Among 14 crystals of three elements, one with a transverse speed of sound of 2.1 km/s ± 0.1 km/s is to be found. GFN1-xTB calculations in tblite 0.8.0 are made for one candidate at a time. For reference, mean nearest-neighbour distance is listed below for all candidates, taken from calculations made earlier.

```
candidate  structure  mean nearest-neighbour distance (Å)
Si4Ge7Sn3        R3m                                 2.49
Ti4GeC3        P-43m                                 2.10
Si8GeC          Imm2                                 2.31
Si7PbC8        F-43m                                 1.95
AlIn3P4        P-4m2                                 2.51
Al4GaAs5          Cm                                 2.42
TiV2C3          Immm                                 2.06
Al3As2P           Cc                                 2.38
Al2AsP          Pmmn                                 2.53
Si2Ge3Sn       I-4m2                                 2.48
In7As2P5          C2                                 2.59
Si2GeSn3       I-4m2                                 2.58
Ga4SbAs3        Amm2                                 2.52
Si5SnC6           Cm                                 1.92
```

Among crystals of three elements, a larger mean nearest-neighbour distance has mostly been found together with a lower transverse speed of sound in earlier results. The choice of the next candidate was guided by this.

The first candidate is Ga4SbAs3, for which 2.3 km/s is obtained.

The result is above the target. Al2AsP, whose mean nearest-neighbour distance is larger (2.53 Å), is calculated next, and 3.1 km/s is obtained.

With Al2AsP, the result moved away from the target instead of toward it. The mean nearest-neighbour distance is evidently not all that counts, and further candidates are tried. Since the value is too high, a larger mean nearest-neighbour distance is looked for. In7As2P5 (2.59 Å) is chosen and gives 2.1 km/s.

This crystal matches the target of 2.1 km/s within the tolerance and is taken as the result of the search.